Question: at which share of Ge replaced by Sn does the lattice parameter a of Si3Ge3N8 (Cc) reach 8.115 Å, within 0.030 Å? I answer it with r2SCAN calculations in the unnamed plane-wave code. My calculations are restricted to 0, 33.3, 66.7, 83.3 and 100 %, so the answer has to come from those runs.

First run at 100 %: 8.546 Å. With the first run at an end of the range and its value too high, only settings on one side remain. I tried 83.3 % and got 8.424 Å. Drawing a straight line through the last two results, I expect the target near 41 %. I run the closest setting, 33.3 %, and get 8.103 Å. Close enough to 8.115 Å. I stop the search after three runs.